Which of 11 crystals of space group P1 has an effective hole mass of 1.46 mₑ, within 0.08 mₑ? Candidates are calculated one by one with PBE in CP2K 2026.2.

Earlier calculations supply band gap for all candidates, listed below.

\begin{tabular}{lr}
\hline
candidate & band gap (eV) \\
\hline
AlGa2In3N6 & 0.78 \\
Ge2SnS2O4 & 1.45 \\
GeSnSb4S8 & 1.19 \\
HfSi4PbN8 & 0.99 \\
Li3TaTe4O12 & 3.02 \\
NaLi7HfO6 & 4.66 \\
CsSrCl3 & 4.98 \\
LuGaAg2O4 & 1.06 \\
CsRbSb4S8 & 1.23 \\
Li3VTe4O12 & 1.94 \\
YAl6GaO12 & 3.68 \\
\hline
\end{tabular}

Earlier results for crystals of space group P1 show that a larger band gap mostly comes with a larger effective hole mass. This guides the choice of candidate. Starting with GeSnSb4S8, the effective hole mass comes out as 0.63 mₑ. Result too low. Next candidate Li3VTe4O12, band gap 1.94 eV, larger than before. Result 2.14 mₑ. A straight line through the last two results puts the target at a band gap of about 1.60 eV. Closest remaining: Ge2SnS2O4 (1.45 eV), giving 2.69 mₑ. Ge2SnS2O4 breaks the rule of thumb. Other factors besides band gap matter here. Result too high. Next candidate CsRbSb4S8, band gap 1.23 eV, smaller than before. Result 1.43 mₑ. 1.43 mₑ for CsRbSb4S8 is within tolerance. Four runs in all.